For V2ZnO6 (C2), we look for the pressure that brings the volume per atom to 10.3 Å³, within 0.1 Å³. Each run uses PBEsol in the unnamed code. The runs are limited to 0, 5, 10, 15 and 20 GPa, and nothing in between.

We start at 0 GPa and get 13.3 Å³.

Right now we are too high. Here the physics helps: pressure lowers the volume per atom. That points us to 10 GPa, which gives 10.0 Å³.

The results at 0 GPa and 10 GPa lie on either side of the target, so we pick 5 GPa in between and get 10.3 Å³.

That falls inside the tolerance around the target, and we are done after three runs.

This table collects the runs described above, in the order we did them.

```
pressure (GPa)	volume per atom (Å³)
0	13.3
10	10.0
5	10.3
```